Pressure as a means of setting the band gap of Cs2Zn3SeN2 (P6/mmm)

At which pressure does the band gap of Cs2Zn3SeN2 (P6/mmm) reach 0.997 eV, within 0.020 eV? This was determined by rSCAN calculations in GPAW. All calculations start from structures relaxed with PBE. Results can be obtained at 0, 1.5, 3 and 4.5 GPa, but not at intermediate or further settings.

A first calculation at 0 GPa gives a value of 0.551 eV. With the first run at the outermost setting and its value too low, only settings on the opposite side are left to consider. The next run, at 3 GPa, gives 0.871 eV.

The last two runs, joined by a straight line, point to approximately 4.2 GPa. At 4.5 GPa, the closest available setting, the value is 0.999 eV. As this lies within the tolerance around the target value, 0.997 eV, the search stops here after three runs.

The following table gives all runs described above, in the order in which they were made.

```
pressure (GPa),band gap (eV)
0,0.551
3,0.871
4.5,0.999
```